## Picking one of the sheets that contain tantalum by its work function

Here we search among crystals. There are 11 sheets that contain tantalum to choose from. We want a work function of 6.072 eV (within 0.050 eV). Each calculation uses VASP 6.6.1 with PBEsol and covers one candidate.

From earlier calculations, we have the following values of mean nearest-neighbour distance.

```
candidate,mean nearest-neighbour distance (Å)
Ta2SnSe2S4,2.522
Ta3SnS8,2.470
Ta2NiS4,2.411
TaCrS4,2.369
TaCrSe4,2.495
Ta2WMoS8,2.413
TaNb3S8,2.453
Ta2SiTe2,2.630
TaCrTe4,2.686
Ta3NbS8,2.457
Ta2Sn2Se3S5,2.500
```

Here a rule from sheets that contain tantalum helps. As the mean nearest-neighbour distance goes up, the work function mostly goes down in these crystals. We choose accordingly.

We start with Ta3NbS8. The result is 5.996 eV. With the result below the target, the search moved to TaNb3S8, whose mean nearest-neighbour distance is smaller at 2.453 Å, and obtained 6.088 eV. We have found the crystal we were looking for. The search is over.